Calculations with LDA in SIESTA are used to find, among 10 sheets that contain vanadium, a crystal whose work function equals 5.98 eV to within 0.04 eV. Only one candidate is calculated at a time.

The following table lists the mean nearest-neighbour distance of the candidates as determined in earlier calculations.

```
candidate,form,mean nearest-neighbour distance (Å)
HfVSe4,single layer,2.54
VSnS4,single layer,2.39
VTe2,2 layers,2.68
Hf2VS6,single layer,2.42
VS2,4 layers,2.31
HfVTe4,single layer,2.74
HfVS4,single layer,2.39
TiVTe4,single layer,2.70
TiVS4,single layer,2.35
VMoS4,single layer,2.34
```

The choice of the next candidate was guided by earlier results for sheets that contain vanadium, according to which the work function mostly falls as the mean nearest-neighbour distance rises.

Starting with VMoS4, a value of 6.20 eV is obtained. This result is too high, so a crystal with a larger mean nearest-neighbour distance is taken next: Hf2VS6, with a mean nearest-neighbour distance of 2.42 Å. It gives 5.99 eV. This is within the tolerance of the target, 5.98 eV, and this crystal is therefore identified as the one sought. The search ended after two runs.